We ask what biaxial strain in the (001) plane brings the in-plane stress of Ta5NbSb2 (P-4m2) to −5.95 GPa, allowing a deviation of 0.90 GPa. The answer is sought through calculations with PET-OMAD-S in UPET 0.3.1. Only the settings -2, -1, +1 and +2 % are open to calculation, which means that the value in question has to be located within this fixed set.

We begin at −2 %, where the calculation gives −8.45 GPa.

It is known that more stretching needs more tensile stress. With the current value too low, this fixes the side on which the search must continue, and the run with +1 % returned 3.56 GPa.

On a linear estimate based on the last two runs the target lies at roughly −1.4 %. Of the settings available, −1 % comes closest, and there the result is −4.05 GPa.

Although the results for −2 % and −1 %, which are neighbours among the available settings, bracket −5.95 GPa, neither falls within the tolerance, and the search closes without success. The closer result belongs to −1 %, at −4.05 GPa, and a linear interpolation places the target at roughly −1.4 %.